Crystals that contain oxygen: crystal with a given mean nearest-neighbour distance

Question: which of the 12 crystals that contain oxygen has a mean nearest-neighbour distance of 2.10 Å, within 0.01 Å? The mean nearest-neighbour distance is calculated with r2SCAN in VASP 6.6.1, one candidate at a time.

Already available for all candidates is the mean atomic mass:

```json
[
  {"candidate": "LiAlO2 (P3m1)", "mean atomic mass (u)": 16.5},
  {"candidate": "TaO2F (P4/mmm)", "mean atomic mass (u)": 58.0},
  {"candidate": "Sr2TiGeO6 (Fm-3m)", "mean atomic mass (u)": 39.2},
  {"candidate": "CaMnO3 (Pnma)", "mean atomic mass (u)": 28.6},
  {"candidate": "ZnSn2PbO6 (R3)", "mean atomic mass (u)": 60.6},
  {"candidate": "Y2ScAlO6 (P-6m2)", "mean atomic mass (u)": 34.6},
  {"candidate": "Zr2SiSnO8 (I-4m2)", "mean atomic mass (u)": 38.1},
  {"candidate": "SrTiAl2O6 (P4/mmm)", "mean atomic mass (u)": 28.5},
  {"candidate": "Mg2SiGeO6 (Cc)", "mean atomic mass (u)": 24.5},
  {"candidate": "LaTaN2O (Fmmm)", "mean atomic mass (u)": 72.8},
  {"candidate": "SrTiO3 (Imma)", "mean atomic mass (u)": 36.7},
  {"candidate": "NaLaTi2O6 (P4/mmm)", "mean atomic mass (u)": 35.4}
]
```

In earlier results for crystals that contain oxygen, the mean nearest-neighbour distance is mostly larger where the mean atomic mass is higher. This is used to select among the candidates.

Run 1, SrTiAl2O6: 1.96 Å. Below the target, so the choice moves to a higher mean atomic mass. Sr2TiGeO6 (39.2 u) gives 2.07 Å. Since the last result is too low, the next candidate has a higher mean atomic mass: ZnSn2PbO6, at 60.6 u, giving 2.10 Å. This meets the target of 2.10 Å, so the search ends with this crystal.